Search among crystals that contain sodium by product of resistivity and mean free path

Among 11 crystals that contain sodium, a crystal with a product of resistivity and mean free path of 10.761 ×10⁻¹⁶ Ω m² within 0.900 ×10⁻¹⁶ Ω m² is sought. The product of resistivity and mean free path is calculated for one candidate at a time, with PBEsol in GPAW 26.7.0. Listed below is the volume per atom of every candidate, as known from earlier calculations.

| candidate | structure | volume per atom (Å³) |
|---|---|---|
| NaAlGe | P4/nmm | 21.2 |
| NaPb3 | Cu3Au type | 28.4 |
| NaGe3 | Cu3Au type | 18.9 |
| NaMgGe | P4/nmm | 23.3 |
| RbNa | CsCl type | 58.6 |
| NaHg2 | P6/mmm | 23.3 |
| NaRhGe3 | I4mm | 19.1 |
| NaZnGe | P4/nmm | 19.9 |
| Rb3Na | Fm-3m | 70.1 |
| RbNa3 | Fm-3m | 47.1 |
| Na2Tl | P6/mmm | 27.4 |

The choice is guided by earlier results for crystals that contain sodium, in which a larger volume per atom mostly came with a larger product of resistivity and mean free path.

A value of 63.117 ×10⁻¹⁶ Ω m² is calculated for the first candidate, NaAlGe.

As the last value lies above the target, NaGe3, with a smaller volume per atom of 18.9 Å³, follows. It yields 6.450 ×10⁻¹⁶ Ω m².

As the last value lies below the target, NaZnGe, with a larger volume per atom of 19.9 Å³, follows. It yields 16.969 ×10⁻¹⁶ Ω m².

With the result too high, NaRhGe3 is calculated next, as its volume per atom of 19.1 Å³ is smaller. The value obtained is 11.194 ×10⁻¹⁶ Ω m².

A value of 11.194 ×10⁻¹⁶ Ω m² is obtained for NaRhGe3, within the tolerance of the target, and the search is ended.